At what biaxial strain in the (001) plane does the volume per atom of HfSn3Se8 (I-42m) come to 25.31 Å³, within 0.03 Å³? This is settled by calculations with VASP using PBEsol. It should be kept in mind that the available settings are limited to -1.5, -0.75, 0, +0.75 and +1.5 %.

The opening run is made at +0.75 % and returns 25.12 Å³. The result so far was too low, and since stretching a crystal usually gives it more volume, the next run used +1.5 %, which gave 25.32 Å³. This lies within the tolerance, and the search ended there.